Which of 13 point defects in crystals that contain sulfur has a maximum gap near the Fermi level of 1.44 eV, within 0.09 eV? To find out, we calculate the maximum gap near the Fermi level for one candidate after another with PBEsol in Quantum ESPRESSO. From previous calculations we already know the distance to the site's neighbours of each candidate. These values are listed here.

```
candidate    crystal structure                      defect  mean distance to neighbours (Å)
CdPbSeS                    R3m  Zn-doped, cell of 28 atoms                             2.65
Zn2Cd4Se3S3               P3m1   I-doped, cell of 36 atoms                             2.97
BaZnSO                    Cmcm                      25% In                             2.13
WS2                          –                25% V, sheet                             2.35
CoSbS                    P2_13                    12.5% Ni                             2.43
Cd3SeS2                   P3m1   I-doped, cell of 36 atoms                             2.99
K2Hg3Ge2S8                  C2                    6.25% Cl                             2.27
Zn2TeS                    P3m1   I-doped, cell of 32 atoms                             2.79
Be3CdSe3S                  R3m  Sb-doped, cell of 32 atoms                             2.41
Bi2SO2                  I4/mmm   F-doped, cell of 25 atoms                             2.46
NaH3SO5                     Cc                       10% N                             1.05
MgCd4Se4S                 Imm2                    12.5% As                             2.60
HfSO                     P2_13   F-doped, cell of 24 atoms                             2.20
```

For point defects in crystals that contain sulfur, earlier results suggest that the distance to the site's neighbours and the maximum gap near the Fermi level mostly move in opposite directions, so those with a larger distance to the site's neighbours tend to have a smaller maximum gap near the Fermi level. This guides the choice.

Starting with I-doped Zn2TeS, the maximum gap near the Fermi level is 0.46 eV. Below target. The next choice is K2Hg3Ge2S8 with 6.25% Cl, with a smaller distance to the site's neighbours of 2.27 Å. Its result is 1.07 eV. A straight line through the last two results puts the target at a distance to the site's neighbours of about 1.95 Å. Of the remaining candidates, BaZnSO with 25% In comes nearest with 2.13 Å, and it gives 1.44 eV. Since the result agrees with the target value, 1.44 eV, within the tolerance, this is the crystal we wanted.